A search among crystals that contain lanthanum for a prescribed band gap

Which of 11 crystals that contain lanthanum has a band gap of 3.14 eV, within 0.10 eV? To answer this, the band gap is calculated candidate by candidate at the PBE level using SIESTA 5.4.2.

The table below gives the formation energy of each candidate, taken from previous calculations.

```
candidate,structure,formation energy (eV/atom)
SrLaAlO4,I4mm,-3.21
Ba3La2Bi3,P-4m2,-0.65
LaYSc2O6,P-6m2,-3.57
Ba2LaVO6,I4/m,-2.96
LaTaO4,P2_1/c,-3.39
KLaHf2O6,Pmm2,-3.43
LaLuO3,I4/mcm,-3.39
La2Ru2I,P6_3/mmc,-0.69
LiLaCdP2,Pmmm,-0.78
LaNbPb2O6,Pmm2,-2.32
LaSc4Al2N7,I4mm,-1.61
```

In the case of crystals that contain lanthanum, earlier work shows that a higher formation energy is largely associated with a smaller band gap, and the search is steered accordingly.

For the first candidate, LaNbPb2O6, the calculated band gap is 1.96 eV.

With the value too low, a lower formation energy is sought, and SrLaAlO4 (-3.21 eV/atom) is selected. It returns 3.13 eV.

This crystal thus satisfies the target, and the search ends after two runs in total.